# Finding the biaxial strain in the (010) plane that gives BaSrSi4 (P2/m) a wanted volume per atom

At which biaxial strain in the (010) plane does the volume per atom of BaSrSi4 (P2/m) reach 23.807 Å³, within 0.040 Å³? This is answered with LDA calculations in SIESTA. The calculations are limited to -0.75, 0, +0.75 and +1.5 %, and no other settings are possible.

At 0 % the result is 23.288 Å³. Current value: too low. Because stretching a crystal usually gives it more volume, the search moves toward +0.75 %. Result: 23.545 Å³. From the last two results, a straight line meets the target at roughly +1.51 %. The run at +1.5 %, the closest available, gives 23.808 Å³. Since this lies within the tolerance, the setting is accepted and the search ends.